We search 12 films with (100) faces that contain ruthenium for a work function of 4.335 eV within 0.020 eV, computing one candidate at a time with PBE in GPAW.

The following table shows, for each candidate, the mean nearest-neighbour distance that earlier calculations report.

\begin{tabular}{lrrr}
\hline
candidate & crystal structure & film & mean nearest-neighbour distance (Å) \\
\hline
RuTeSe(100) & Pmn2\_1 & 3.9 Å & 2.401 \\
RuW2Mo2(100) & – & 13 Å, Ru at the surface & 2.614 \\
Al2Ru(100) & I4/mmm & 7.9 Å & 2.579 \\
Al4CuRu(100) & I422 & 6.0 Å & 2.514 \\
RuAs2(100) & Pnnm & 13.7 Å & 2.430 \\
RuTe2(100) & Pnnm & 5.3 Å & 2.549 \\
RuSe2(100) & Pnnm & 4.9 Å & 2.369 \\
PtRuSiGe(100) & P2\_1 & 9.6 Å & 2.499 \\
TiRuO4(100) & Cmmm & 6.5 Å & 1.888 \\
NiRuSiGe(100) & P2\_1 & 4.7 Å & 2.415 \\
Ti3Al10Ru2(100) & – & 11 Å, Ru at the surface & 2.594 \\
NiRuGe2(100) & P2\_1 & 4.8 Å & 2.429 \\
\hline
\end{tabular}

For films with (100) faces that contain ruthenium, previous calculations show that mean nearest-neighbour distance and work function mostly move in opposite directions. A larger mean nearest-neighbour distance thus points to a smaller work function, and we choose accordingly. The search begins with TiRuO4(100). The calculation yields a work function of 5.763 eV. The value is too high. Next is Al2Ru(100), whose mean nearest-neighbour distance of 2.579 Å is larger, and the result is 4.327 eV. That matches the target of 4.335 eV, and the search ends after two runs.